I look for a Debye temperature of 279.7 K, within 10.0 K, among 14 crystals that contain antimony. The calculations are done with LDA in CP2K, one crystal at a time.

For each candidate the mean nearest-neighbour distance is already available from earlier calculations. I list them here.

| candidate | structure | mean nearest-neighbour distance (Å) |
|---|---|---|
| Ga3SbAs2 | I-4m2 | 2.4802 |
| AlGa2SbP2 | P3m1 | 2.3844 |
| B2SbAs | P-4m2 | 2.1228 |
| Ga2SbP | P-4m2 | 2.4413 |
| AlGa2Sb3 | I-4m2 | 2.6275 |
| Ga4SbAsP2 | P-42m | 2.4085 |
| ZnCdSn2Sb4 | I-4 | 2.6769 |
| Al2GaSb3 | P3m1 | 2.6324 |
| GaIn2Sb3 | I-4m2 | 2.7214 |
| ScSbTe2Se | R3m | 2.8386 |
| In4SbAsP2 | P-42m | 2.5928 |
| B3SbAs2 | I-4m2 | 2.0965 |
| Al3SbAs2 | I-4m2 | 2.4862 |
| Ca4Sb2O | I4/mmm | 2.6258 |

Within crystals that contain antimony, earlier results point to a trend: the mean nearest-neighbour distance and the Debye temperature mostly move in opposite directions. I choose the next candidate with this in mind.

For Ca4Sb2O, the first candidate, I find 349.5 K.

The result is too high. The next candidate should have a larger mean nearest-neighbour distance, so I take GaIn2Sb3, with 2.7214 Å, and obtain 216.9 K.

Drawing a straight line through the two latest points, I expect the target at a mean nearest-neighbour distance of about 2.6761 Å. I take ZnCdSn2Sb4, at 2.6769 Å, the nearest one left, and obtain 209.4 K.

Contrary to what the rule of thumb suggests, ZnCdSn2Sb4 is further from the target than before. The mean nearest-neighbour distance alone does not settle the matter, so I go on. Since the value lies below the target, I choose a crystal with a smaller mean nearest-neighbour distance. This is AlGa2Sb3 (2.6275 Å), which gives 275.8 K.

That meets the target 279.7 K within the tolerance, so the search ends with this crystal.